### Finding the strain along [100] under uniaxial stress that gives Na4SeSO8 (F222) a chosen minimum direct gap

The question: at which strain along [100] under uniaxial stress does the minimum direct gap of Na4SeSO8 (F222) reach 3.944 eV, within 0.005 eV? Calculations with PBEsol in CP2K 2026.2 answer it. Before these calculations, all structures had been relaxed with r2SCAN. Runs are available only at -3.6, -2.4, -1.2 and 0 %.

The starting point is 0 %. There the value is 3.841 eV. The search starts at the edge of the range of settings. That first value is already too low. So every remaining candidate lies on one side. Next comes −1.2 %. The result is 3.878 eV. Draw a straight line through the last two results. It meets the target near −3.3 %. We run the nearest setting, −3.6 %, and get 3.947 eV. The target was 3.944 eV. This result lies within the tolerance, so we stop after three runs.